We want to find the biaxial strain in the (0001) plane that brings the volume per atom of TiPdGe (P-62m) to 15.029 Å³, with a tolerance of 0.020 Å³, using PBEsol calculations in Quantum ESPRESSO 7.5. The setting cannot be varied freely here, because results can be obtained at -3, -2, -1 and 0 % and at no other values.

At 0 %, the starting point, the result is 15.248 Å³. So far the value is too high. Since stretching a crystal usually gives it more volume, the next setting should lie on the side that corrects this, and we therefore try -1 %, which gives 15.147 Å³.

The straight line through the two latest runs meets the target at about -2.2 %. Taking the nearest available setting, -2 %, we find 15.020 Å³. The result is within the tolerance of the target, so we stop here, having made three runs.